Among 10 crystals of space group P3m1, we look for a maximum zone-centre phonon frequency without LO shift of 312.8 cm⁻¹, to within 10.0 cm⁻¹, running PBE in GPAW for one candidate after another.

Listed below: the known mean atomic mass of all candidates.

| candidate | mean atomic mass (u) |
|---|---|
| MnHgS2 | 79.91 |
| MgHgS2 | 72.25 |
| GaIn2Sb2As | 102.97 |
| Zn2CdTeSe2 | 88.12 |
| Si5Sn | 43.19 |
| ZnPb2S3 | 95.99 |
| GaAlSb2 | 85.06 |
| Mg2ZnCdO4 | 36.30 |
| Pb2SbCl | 142.90 |
| ZnCdO2 | 52.45 |

Earlier results for crystals of space group P3m1 show that those with a higher mean atomic mass mostly have a lower maximum zone-centre phonon frequency without LO shift. This guides the choice.

With Si5Sn as the starting point, the result is 478.1 cm⁻¹. With the value too high, MnHgS2 is tried next for its higher mean atomic mass of 79.91 u. Result: 285.2 cm⁻¹. From the last two results, a straight line points to a mean atomic mass near 74.66 u. Running MgHgS2, at 72.25 u, gives 311.1 cm⁻¹. The search ends here, after three runs: this crystal meets the target, 312.8 cm⁻¹.